The task is to find the thickness of a film with (100) faces at which KMgSb (P4/nmm) has an ionisation energy of 3.653 eV, to within 0.009 eV. The ionisation energy is calculated with PBE in GPAW. We are restricted to runs at 4.8, 9.7, 14.5 and 19.4 Å.

Starting at 14.5 Å, we obtain 3.624 eV.

This is too low, and a single run does not show which way to go, so a second run is made at 19.4 Å. It gives 3.647 eV. No more runs are needed, since this result is within the tolerance of the target.